Screening crystals of three elements by maximum zone-centre phonon frequency without LO shift

Among 12 crystals of three elements, the aim was to find one whose maximum zone-centre phonon frequency without LO shift is 481 cm⁻¹, give or take 30 cm⁻¹. Each candidate was calculated in turn with r2SCAN, using the unnamed code. From earlier calculations, the volume per atom of each candidate is as follows:

```
candidate         structure  volume per atom (Å³)
YNbO4                  P2_1                11.987
HfGeO4               P2_1/c                10.863
Si3GeO8                C2/m                 8.153
ZrTiSi2              Pmn2_1                16.218
ZrSn3S8                R-3m                23.831
Al2Ga3Sb5              Imm2                29.096
RbPbI3     cubic perovskite                50.840
ZrTaN2                P-6m2                11.235
Cu2GeSe3               Imm2                21.570
NbAsO4                  P-1                13.797
Li4TiNb3              Im-3m                15.276
Y2Si2O7                C2/m                13.032
```

For crystals of three elements, previous results suggest that where the volume per atom is larger, the maximum zone-centre phonon frequency without LO shift is mostly lower. I let that guide the search.

The search began with ZrTaN2, giving 658 cm⁻¹. That is too high, so the next candidate had a larger volume per atom: ZrTiSi2, at 16.218 Å³. It gave 431 cm⁻¹. A straight line through the last two results puts the target at a volume per atom of about 15.120 Å³. Of those left, Li4TiNb3 comes nearest with 15.276 Å³, and it gave 478 cm⁻¹. So this is the crystal in question, and the search ended after three runs.